# Which biaxial strain in the (001) plane gives TiSiC2 (Cm) the wanted strain normal to the plane

The task is to find the biaxial strain in the (001) plane that gives TiSiC2 (Cm) a strain normal to the plane of -1.131 % within 0.100 %. Each run is a PBE calculation in the unnamed plane-wave code. Runs are restricted to the following settings: -1.6, -0.8, +0.8 and +1.6 %.

A first calculation at +0.8 % returns -0.599 %.

So far the value is too high. The next setting follows from the fact that a crystal that is stretched in a plane usually gets thinner across it, which points to +1.6 %. Its result is -1.181 %.

That is within the tolerance, so the search stops here.

Between the calculated points, -1.131 % would be hit at about +1.531 %.